Search over pressure for the target density of AlCuO2 (P6_3/mmc)

At which pressure does the density of AlCuO2 (P6_3/mmc) reach 5.355 g/cm³, within 0.020 g/cm³? We answer this with PBEsol calculations in VASP 6.6.1. We can run calculations only at 0, 4, 8 and 12 GPa.

A first run at 0 GPa returns 5.124 g/cm³.

Because pressure raises the density, a result that is too low points to 8 GPa as the next setting. That run gives 5.346 g/cm³. That is within the tolerance, which ends the search after two runs.